Here the question is at what biaxial strain in the (110) plane the density of Ti2SnPbO6 (P4mm) comes to 6.653 g/cm³ within 0.010 g/cm³, and it is answered by PET-OMAD-S calculations run in UPET. Only the settings -1.5, -0.75, 0, +0.75 and +1.5 % were accessible in the calculations.

The first run, at 0 %, gives 6.708 g/cm³. The value obtained so far is too high. Since stretching a crystal usually lowers its density, the next run uses +1.5 %, which gives 6.594 g/cm³. From a straight line through the two most recent results, the target should be met at roughly +0.72 %. At +0.75 %, the nearest available setting, the result is 6.654 g/cm³. That is close enough to 6.653 g/cm³, and the search concludes after three runs.